## Finding a target volume per atom among crystals of three elements

The task: among 10 crystals of three elements, find a crystal with a volume per atom of 15.8 Å³, within 0.7 Å³. The unnamed code with r2SCAN+rVV10 calculates one candidate after another. The known mean atomic mass of all candidates appears in the following table.

| candidate | structure | mean atomic mass (u) |
|---|---|---|
| YCuCl4 | I-4 | 49 |
| ZrHgCl6 | P4/mmm | 63 |
| CaAgI3 | cubic perovskite | 106 |
| Cd2Sb3As | R-3m | 111 |
| GaAs3N4 | Pm | 44 |
| AgHgF3 | cubic perovskite | 73 |
| AuSbCl4 | P4/mmm | 77 |
| BaTiO3 | cubic perovskite | 47 |
| CsAsH4 | P4/mmm | 35 |
| GeSnH6 | P4/mmm | 25 |

The choice follows a trend from earlier results for crystals of three elements: those with a higher mean atomic mass mostly have a larger volume per atom.

The first candidate, AuSbCl4, gives 29.4 Å³.

A lower mean atomic mass should bring the value down, so we try CsAsH4 (35 u) and find 13.6 Å³.

A linear estimate from the last two results points to a mean atomic mass near 41 u. The closest remaining candidate is GaAs3N4 (44 u), which yields 15.3 Å³.

So the search ends here, with the crystal it looks for.